To find the strain along [100] under uniaxial stress that brings the volume per atom of SiO2 (C222_1) to 15.63 Å³, within a tolerance of 0.02 Å³, a sequence of PBE calculations was run with VASP 6.6.1. Calculations are available only at -1, -0.5, 0, +0.5 and +1 %, so the answer has to be drawn from these settings.

Starting at 0 %, one obtains 15.73 Å³. The result so far was too high, and since stretching a crystal usually gives it more volume, the next run used −0.5 %, which gave 15.63 Å³. As this result falls within the tolerance around the target of 15.63 Å³, the search stopped at this point.